**Screening point defects in crystals that contain scandium for a specified substitution energy**

It was to be found which of 13 point defects in crystals that contain scandium reaches a substitution energy of 3.679 eV, within 0.300 eV. For this, the candidates were calculated one at a time with MACE-MPA-0, using MACE. The change in volume per atom of each candidate is known from earlier calculations and is listed below.

```
candidate,crystal structure,defect,change in volume (%)
ScGa2InO6,R3,"Cd-doped, cell of 40 atoms",0.466
ScAlInN3,P3m1,"Sn-doped, cell of 24 atoms",-0.382
ScAl2InN4,Pm,"C-doped, cell of 32 atoms",0.699
Sc3GaN4,R-3m,"Hg-doped, cell of 32 atoms",2.793
Sc3Ga2InN6,Cm,"C-doped, cell of 24 atoms",1.563
ScTaN2,P6_3/mmc,"P-doped, cell of 32 atoms",2.690
ScAl2GaAs4,I4/mmm,"O-doped, cell of 32 atoms",-0.393
ScAuGe,P6_3mc,"Pt-doped, cell of 36 atoms",-0.271
ScTlS2,P6_3/mmc,"Hg-doped, +1% biaxial strain in the (0001) plane, cell of 32 atoms",0.536
Sc2Au2GeSn,P-4m2,"Mg-doped, cell of 24 atoms",-0.260
MgSc2S4,spinel,"Y-doped, cell of 28 atoms",1.617
YScCo4B4,P4/mmm,"Hf-doped, cell of 40 atoms",-2.652
Y3ScO6,R3,"Cd-doped, cell of 30 atoms",0.360
```

Among point defects in crystals that contain scandium, earlier results indicate that the substitution energy is mostly higher where the change in volume per atom is larger. This served as a guide in the search.

1. The first calculation was done for Hf-doped YScCo4B4 and gave a substitution energy of 0.083 eV.
2. To bring the result up, O-doped ScAl2GaAs4 was taken next, as its change in volume per atom of −0.393 % is larger. It gave −3.604 eV.
3. The rule of thumb did not hold for O-doped ScAl2GaAs4: its result lies further from the target. So more than the change in volume per atom counts, and further candidates were calculated. To bring the result up, P-doped ScTaN2 was taken next, as its change in volume per atom of 2.690 % is larger. It gave 3.579 eV.

With this value the target of 3.679 eV is reached within the tolerance, and this crystal was taken as the answer after three runs.